We looked among 14 crystals of space group P-42m that contain nitrogen for one whose electronic permittivity came to 5.7, within 0.1, calculating one candidate after another with PBEsol in VASP. The table below shows the minimum direct gap for every candidate, taken from earlier calculations.

```
candidate  minimum direct gap (eV)
ScAl2BN4                      2.57
Al2InBN4                      1.98
YAl2GaN4                      2.51
ScGaIn2N4                     1.34
AlGaB2N4                      3.24
ScAlB2N4                      2.63
ScAl2InN4                     2.60
Al2GaInN4                     1.89
ScAl2GaN4                     3.35
ScAlGa2N4                     2.89
ScGaB2N4                      2.49
YScAl2N4                      1.71
YAl2InN4                      1.85
YGa2InN4                      1.33
```

The choice of candidates drew on a pattern seen earlier in crystals of space group P-42m that contain nitrogen: where the minimum direct gap was larger, the electronic permittivity was mostly lower.

1. YAl2InN4 was calculated first. Its electronic permittivity came to 6.3.
2. Since the value was above the target, ScGaB2N4 was tried next, with a larger minimum direct gap of 2.49 eV. The result was 7.0.
3. ScGaB2N4 went against the rule of thumb and moved the result away from the target. Other factors besides the minimum direct gap were at work, and the search continued. With the result too high, the next pick was ScAl2GaN4, whose minimum direct gap was larger at 3.35 eV. It gave 5.7.

This crystal met the target, and the search ended there.